The aim was to find the share of Zr replaced by Nb for which the bulk modulus of ZrC (rock salt) equals 277.6 GPa to within 4.0 GPa. To this end, PBEsol calculations were run with VASP. Calculations can be performed only at the following settings: 0, 25, 50, 75 and 100 %.

The first run, at 75 %, gave 299.3 GPa. With the value above the target and only one run available, a second point was required. At 25 %, 256.7 GPa was obtained. The last two results, joined by a straight line, place the target at about 50 %. At 50 %, the nearest setting available, 276.4 GPa was obtained. This lies within the tolerance, and the search is ended.